For Ge2Sn2Se3S (R-3m), the biaxial strain in the (0001) plane is sought that gives a mean nearest-neighbour distance of 2.833 Å to within 0.001 Å. Each setting is evaluated with PBEsol in VASP. Runs can be carried out at 0, +0.8, +1.6 and +2.4 %, and at no other settings.

For the first run, at 0 %, the value obtained is 2.824 Å. It is known that stretching a crystal usually moves its atoms apart. With the current value too low, the search therefore continues at +0.8 %, where the result is 2.833 Å. The result is close enough to the target value of 2.833 Å, so the search ends after two runs.